### Picking a crystal from crystals that contain tellurium by its volume per atom

Which of 12 crystals that contain tellurium has a volume per atom of 21.8 Å³, within 0.5 Å³? To find out, the volume per atom is calculated with PBEsol in SIESTA, one candidate at a time. The table below lists the mean atomic mass of each candidate, which is already known.

```
candidate   structure  mean atomic mass (u)
NiRh2Te4           Cm                 110.7
Li2InPTe       P4/mmm                  57.5
Zn4TeSeS2         R3m                  66.5
Sn2PbTe2Se       P3m1                 129.8
Zn2TeSe         P-4m2                  84.3
Cd3HgTe4          R3m                 131.0
AgTe3           Im-3m                 122.7
SnPb3Te4        Pm-3m                 156.3
Ga5Te3S2       I4/mmm                  79.6
PtMoTe4         P-3m1                 133.6
CoCu2SnTe4         C2                 101.9
Mg3Te2Se         C2/m                  67.8
```

Past results for crystals that contain tellurium suggest that a higher mean atomic mass mostly comes with a larger volume per atom. The search leans on that tendency when picking candidates.

First in line is CoCu2SnTe4, with a calculated volume per atom of 27.0 Å³.

That is too high, so the next candidate should have a lower mean atomic mass: Zn4TeSeS2, with 66.5 u. It gives 22.6 Å³.

On a linear estimate from the last two results, the target lies at a mean atomic mass near 60.1 u. Li2InPTe, with 57.5 u, is the closest of the remaining crystals and gives 21.6 Å³.

That falls inside the tolerance, so this is the crystal the search set out to find.